**Matching a wanted formation energy with one of the crystals that contain zirconium**

Suppose we need a formation energy of -0.4181 eV/atom, within 0.0400 eV/atom, and have 10 crystals that contain zirconium to choose from. Using optPBE-vdW in VASP, we calculate the formation energy of one candidate after another. We already have the mean atomic mass for all of them, as listed below.

```
candidate   structure  mean atomic mass (u)
Zr3SeS5            R3                 56.99
Zr2TiSe4S2      P-3m1                 67.81
ZrMoTe2S2       P-6m2                 84.42
ZrHfN2       P6_3/mmc                 74.43
Zr5Se3S            Cm                 80.57
ZrNbW2N2         Amm2                 96.64
ZrTiW2N2         Amm2                 89.13
ZrVW2N2          Amm2                 89.64
ScZr3S4         Pm-3m                 55.86
ZrW2MoN2         Amm2                 97.14
```

Earlier results for crystals that contain zirconium show that those with a higher mean atomic mass mostly have a higher formation energy. We use this to guide the choice. The first candidate is ZrTiW2N2, with a formation energy of -0.7157 eV/atom. That is too low, so the next crystal should have a higher mean atomic mass: ZrW2MoN2, with 97.14 u. It gives -0.4375 eV/atom. So this is the crystal we wanted, found after two runs.